Finding a given effective electron mass among crystals of four elements

The effective electron mass of 12 crystals of four elements is calculated one by one with PW91 (GPAW 26.7.0) until one reaches 0.77 mₑ within 0.02 mₑ. Input structures: relaxed with PBEsol. Minimum direct gap for each candidate, from earlier calculations:

| candidate | minimum direct gap (eV) |
|---|---|
| TaNbAg2O6 (R3) | 1.760 |
| ScGaSi2O7 (C2) | 4.219 |
| NaMgHI2 (P2/m) | 3.163 |
| Li2NbBiO6 (R3) | 1.690 |
| HfGe2SnO8 (I-4) | 2.498 |
| AlGaInAs3 (Imm2) | 0.501 |
| Mg3PbTe2Se2 (Cm) | 2.125 |
| SrLaInO4 (I4mm) | 3.738 |
| ZrHfPb2O6 (P4mm) | 2.455 |
| Si2GeSnO8 (Pmmm) | 2.155 |
| AlGa2As2P (I-4m2) | 1.350 |
| Cd3PbTe2Se2 (Cm) | 1.264 |

Previous results for crystals of four elements: larger minimum direct gap, mostly larger effective electron mass. Used to order the candidates. The first candidate, AlGaInAs3, gives 0.04 mₑ. Below target, so larger minimum direct gap next: SrLaInO4, minimum direct gap 3.738 eV, gives 0.77 mₑ. This crystal fits. No further candidates checked.